We ask at which biaxial strain in the (0001) plane the minimum direct gap of Si3Ge (P3m1) reaches 0.9 eV, within 0.1 eV. We answer this with G0W0@PBE calculations in VASP. The crystal structures were relaxed beforehand with PBE. Calculations are available only at -3, -1.5, 0, +1.5 and +3 %.

The initial setting is 0 %. It yields 1.2 eV.

This value is too high. One run does not show the direction, so we try +3 %. It gives 0.6 eV.

A linear estimate from the last two runs points to about +1.5 %. We run the closest available setting, +1.5 %. This yields 0.9 eV.

The target, 0.9 eV, is thus met within the tolerance. In total the search took three runs.